We search among 8 crystals of the Cu3Au type for one with a transverse speed of sound of 3.409 km/s within 0.100 km/s, computing one candidate at a time with PBEsol in VASP 6.6.1.

The following table gives the volume per atom of the candidates, as obtained in earlier calculations.

```
candidate  volume per atom (Å³)
NaCd3                     22.03
NiRu3                     12.68
NaZn3                     16.96
LaIn3                     26.05
NaHg3                     23.25
InPd3                     15.65
Mn3Sb                     13.27
AgPb3                     26.54
```

Among crystals of the Cu3Au type, a larger volume per atom has mostly gone together with a lower transverse speed of sound in earlier results, and the search makes use of this. We begin with NaHg3 and find 0.894 km/s. To raise the result, we pick NiRu3, whose volume per atom is smaller at 12.68 Å³. The calculation gives 3.748 km/s. From a linear estimate through the last two points, the target lies at a volume per atom of about 13.94 Å³. Mn3Sb, at 13.27 Å³, comes closest and returns 3.426 km/s. The value meets the target of 3.409 km/s within the tolerance, so this crystal is the one we want.